Biaxial strain in the (11-20) plane as a control on the mean nearest-neighbour distance of Zn7CdTe2S6 (P3m1)

At which biaxial strain in the (11-20) plane would the mean nearest-neighbour distance of Zn7CdTe2S6 (P3m1) come to 2.381 Å, within 0.001 Å? We answered this with PET-OMAD-S runs in UPET. Runs were possible only at 0, +0.5, +1 and +1.5 %.

The first run, at +1 %, gave 2.376 Å.

The value was too low. Since stretching a crystal usually moves its atoms apart, the next run used +1.5 %, which gave 2.381 Å. The run at +1.5 % gave 2.381 Å, which met the target of 2.381 Å, after two runs.